There are 11 crystals of space group R3m to choose from, and the one wanted has a Debye temperature of 438.90 K, to within 10.00 K. Its Debye temperature is found by calculations with PET-OMAD-S in UPET 0.3.1, done for one candidate after another. The mean atomic mass of each candidate is already known and is listed in the table below.

| candidate | mean atomic mass (u) |
|---|---|
| NbAg3TeS3 | 80.04 |
| Li4Ag2PbBi | 82.46 |
| ZnCd4Te5 | 115.30 |
| Cd2AsCl | 83.80 |
| MgSnTeSe | 87.40 |
| B5Sb4As | 61.60 |
| WSiC2 | 58.99 |
| Zn3Cd2Te3Se2 | 96.17 |
| Mg4Si3SnN8 | 25.77 |
| Mg6HgTe7 | 88.54 |
| AlIn4Sb4As | 104.82 |

For crystals of space group R3m, previous calculations suggest that a higher mean atomic mass usually goes together with a smaller value of the Debye temperature. The search made use of this trend.

The first calculation is for AlIn4Sb4As and gives 216.70 K. The value is too low. The next choice is therefore NbAg3TeS3, which has a lower mean atomic mass of 80.04 u, and its result is 183.43 K. With NbAg3TeS3, the value moved away from the target instead of closer, which shows that the mean atomic mass does not decide everything. The search therefore continues. Since the result is below the target, a crystal with a lower mean atomic mass is chosen next. This is Mg4Si3SnN8, whose mean atomic mass is 25.77 u, and it gives 635.19 K. A straight line through the two latest results points to a mean atomic mass near 49.35 u. The remaining candidate closest to this is WSiC2 (58.99 u). The calculation yields 461.60 K. A linear estimate points to a mean atomic mass of about 63.33 u. Among the remaining crystals, B5Sb4As is closest (61.60 u). For it, 441.51 K is found. This result is close enough to the target of 438.90 K, so the search ends with this crystal after five runs.